At which biaxial strain in the (10-10) plane does the density of GaInAs2 (P3m1) come to 5.44 g/cm³, within 0.01 g/cm³? We answer this with OFR2 calculations in VASP. Calculations are available only at 0, +0.8, +1.6 and +2.4 %.

Starting at 0 %, we obtain 5.50 g/cm³.
The value so far is too high. Since stretching a crystal usually lowers its density, the next run used +0.8 %, which gave 5.44 g/cm³.
The result meets the target of 5.44 g/cm³ within the tolerance, ending the search after two runs.